Adjusting biaxial strain in the (0001) plane to reach a chosen maximum zone-centre phonon frequency without LO shift in SiC2 (P3m1)

Goal: a maximum zone-centre phonon frequency without LO shift of 1145 cm⁻¹ (within 2 cm⁻¹) for SiC2 (P3m1), to be reached by adjusting the biaxial strain in the (0001) plane. All runs used non-SCC DFTB in DFTB+ 25.1. We could run the calculations at -3.6, -2.4, -1.2 and 0 %, and at no other settings.

The series began at 0 %, with a result of 1138 cm⁻¹.
The result of the first run, made at an end of the range of settings, was too low. That left only the settings on one side. -1.2 % was tried next and gave 1150 cm⁻¹.
Neither -1.2 % nor 0 % gave a result within the tolerance, although the target of 1145 cm⁻¹ fell between them and no setting lay between the two. The nearest result was 1150 cm⁻¹, from -1.2 %. Interpolating linearly between them gave an estimate of about -0.7 %.